Target mean nearest-neighbour distance for Si5Ge3 (P3m1): a search over the shear strain between [1-100] and [11-20]

To find the shear strain between [1-100] and [11-20] for which the mean nearest-neighbour distance of Si5Ge3 (P3m1) is 2.3921 Å (within 0.0007 Å), I ran a series of PET-OMat-S calculations in UPET 0.3.1. Only 0, +1.8, +3.6 and +5.4 % can be used as settings.

At 0 %, the first calculation yields 2.4007 Å. First run: an extreme setting, and the value is too high. There is nothing further out in that direction, so the search moves the other way. +1.8 % gives 2.3971 Å.

A linear estimate from the last two points gives about +4.3 %, so I chose the nearest available setting, +3.6 %. This yields 2.3922 Å. This falls within the tolerance, which ends the search after three runs.